The question here is at which biaxial strain in the (001) plane the density of Ga5SbAs2P2 (Cm) reaches 5.054 g/cm³, within 0.009 g/cm³. We answer it with PET-OMAD-S+D3(BJ) calculations in UPET. We can run the calculation at -1, 0, +1 and +2 %, and at no other setting.

The first run, at +1 %, gives 5.116 g/cm³.

The result so far is too high, and stretching a crystal usually lowers its density. On that basis the search continues with +2 %, which returns 5.059 g/cm³. This meets the target of 5.054 g/cm³ within the tolerance, so no further runs are needed.